### Locating a desired substitution energy among point defects in crystals that contain oxygen

To find which of 13 point defects in crystals that contain oxygen has a substitution energy of 3.66 eV within 0.40 eV, I calculated the candidates one by one using MACE at the MACE-MPA-0 level.

The table below lists the change in volume per atom of each candidate, taken from earlier calculations.

```
candidate  crystal structure                      defect  change in volume (%)
SrNb2PbO6             P4/mmm   P-doped, cell of 30 atoms                   2.9
Sc6In2O                Fm-3m  Pb-doped, cell of 36 atoms                   0.3
Li3PO4                Pmn2_1  Si-doped, cell of 32 atoms                   1.8
La2ScInO6             P2_1/c  Zr-doped, cell of 40 atoms                  −0.2
Mg2As2O7                C2/m   P-doped, cell of 33 atoms                  −2.5
Li2NbBiO6                R-3  Ti-doped, cell of 40 atoms                  −3.7
In2Ge2O7               Fd-3m  Mg-doped, cell of 44 atoms                  −0.7
Al2O3                    R3m  Si-doped, cell of 35 atoms                  −0.7
ScTaO4                  P2/c  Pb-doped, cell of 24 atoms                   4.1
Zr2HfTiO8              I-42m   N-doped, cell of 24 atoms                   1.1
MgZn5O6                   Cm  Sn-doped, cell of 36 atoms                   2.5
ZnGa2O4               spinel   P-doped, cell of 28 atoms                   4.1
Y2Si2O7               P2_1/m  Al-doped, cell of 44 atoms                   0.8
```

Earlier results for point defects in crystals that contain oxygen show that those with a larger change in volume per atom mostly have a higher substitution energy, and I used this to guide the choice. A first calculation for Si-doped Li3PO4 gave 1.01 eV. To bring the value up, I chose Pb-doped ScTaO4, whose change in volume per atom is larger at 4.1 %. Its result was 7.24 eV. From the last two results, a linear estimate pointed to a change in volume per atom of about 2.8 %. Among the remaining candidates, P-doped SrNb2PbO6 was closest, with 2.9 %, and its result was 3.60 eV. Its value matches the target of 3.66 eV within the tolerance, so this is the crystal I was looking for.